Searching crystals that contain germanium for a chosen minimum direct gap

Candidate by candidate, vdW-DF-cx calculations in SIESTA test 9 crystals that contain germanium for a minimum direct gap within 0.100 eV of 2.966 eV. We take the structures as relaxed with r2SCAN and do not relax them again.

We already know the mean atomic mass for all candidates. Here are the values.

| candidate | structure | mean atomic mass (u) |
|---|---|---|
| BaLi2GeS4 | I-42m | 44.0 |
| InGe3H3O6 | R3m | 33.2 |
| Si3GeO8 | Fmm2 | 23.7 |
| Ge3SnO7 | C2 | 40.8 |
| MgGe3O7 | C2 | 32.2 |
| SiGeO4 | P321 | 27.5 |
| Zr3GeO8 | Pmmm | 39.5 |
| GeSn2N4 | P2_1/m | 52.3 |
| ZnGe3O7 | C2 | 35.9 |

For crystals that contain germanium, earlier results link the two properties in opposite directions: where the mean atomic mass is higher, the minimum direct gap is mostly smaller. That pattern steers the search.

SiGeO4 goes first, with a minimum direct gap of 4.024 eV. To bring the value down, we try InGe3H3O6, with a mean atomic mass of 33.2 u, which is higher. It returns 2.503 eV. A linear estimate from the last two results points to a mean atomic mass near 31.5 u. The closest candidate left is MgGe3O7, at 32.2 u, which yields 2.972 eV. That matches the target of 2.966 eV, and the search ends after three runs.